**Target ionisation energy for SiC (zinc blende): search over thickness of a hydrogen-capped film with (110) faces**

The aim is to find the thickness of a hydrogen-capped film with (110) faces at which the ionisation energy of SiC (zinc blende) reaches 5.124 eV, within 0.004 eV. This is determined by calculations with PBE in Quantum ESPRESSO. Runs can be performed at 6.2, 7.7, 9.3 and 10.8 Å, and at no other setting.

The first run, at 6.2 Å, gives 5.174 eV. The first run used the extreme setting at one end of the available range, and its value was already too high. Only settings on one side of it could therefore bring the value down, and the next run used 7.7 Å, which gave 5.126 eV. This meets the target within the tolerance. In total, two runs were needed.